**Looking through films that contain selenium for the right ionisation energy**

We have 16 films that contain selenium and want one whose ionisation energy is 5.5 eV, give or take 0.1 eV. The ionisation energy is calculated with HSE06@PBE in GPAW, one candidate at a time. Before these calculations, we relaxed all structures with PBEsol.

For each candidate, the band gap is known from calculations done before. The values are:

```
candidate	crystal structure	film	band gap (eV)
Si5Se2O8(0001)	–	9 Å, Se at the surface	3.6
Zn2TeSe(100)	Pmn2_1	6.2 Å	3.0
Cd3Te2Se(100)	Imm2	6.8 Å	2.2
Sn2SeS(100)	Pmn2_1	4.1 Å	1.4
K4TeSe(11-20)	R-3m	8.3 Å	2.4
MgCdSeS(11-20)	P3m1	6.3 Å	3.3
MgSe(11-20)	wurtzite	6.3 Å	3.8
Pt3SeS2(101)	–	9 Å, Se at the surface	0.9
YHSe(11-20)	P-6m2	5.7 Å	2.0
SnPbTeSe(11-20)	R3m	4.4 Å	1.5
NaLiY2Se4(010)	C2/m	8.1 Å	3.1
MgCd3Se2S2(010)	Cm	6.3 Å	2.8
ZnSe2(110)	Pa-3	6.6 Å	1.6
MgPbSe2(110)	–	9 Å, Mg at the surface	1.7
CdSe(11-20)	wurtzite	10.8 Å	2.2
Hg3SeS2(110)	–	12 Å, Se at the surface	1.0
```

In earlier results for films that contain selenium, those with a larger band gap have tended to show a higher ionisation energy, and we use that to choose the next candidate.

1. Our first calculation, for CdSe(11-20), gives 6.3 eV.
2. That is too high, so we moved to a crystal with a smaller band gap: Sn2SeS(100), at 1.4 eV. It gives 5.2 eV.
3. A linear estimate from the last two results points to a band gap near 1.6 eV. The nearest remaining candidate is ZnSe2(110) (1.6 eV), which gives 5.6 eV.

This is the one we were looking for, found after three runs.